Target: a lattice parameter c of 13.52 Å for Te6H2C7 (P-1), within 0.03 Å. The setting varied is pressure, and each run is carried out with r2SCAN+rVV10 in the unnamed plane-wave code. The permitted settings are fixed at 0, 1.5, 3 and 4.5 GPa, and no other values can be requested.

At 0 GPa, the initial run yields 14.05 Å. Because pressure usually shortens the lattice parameters and the current value is too high, the workflow selects 1.5 GPa as the next setting. It returns 13.80 Å.

A straight line through the last two runs reaches the target at about 3.2 GPa. The nearest available setting is 3 GPa, which gives 13.63 Å. The last two runs, joined by a straight line, point to about 4.0 GPa. Running at the nearest available setting, 4.5 GPa, gives 13.50 Å. As this falls within the tolerance, the search is complete after four runs.